For Ti2NbCN2 (Amm2), the biaxial strain in the (100) plane is to be found at which the mean nearest-neighbour distance equals 2.1288 Å within 0.0020 Å. Runs are made with PET-OMAD-S in UPET. Runs are limited to the following settings: -1, -0.5, 0, +0.5 and +1 %.

The search is begun at 0 %, where 2.1196 Å is found. A value that is too low has been obtained up to this point. Given that stretching a crystal usually moves its atoms apart, the next run is made at +0.5 %. The result is 2.1276 Å. The result agrees with the target, 2.1288 Å, to within the tolerance. The search is therefore stopped.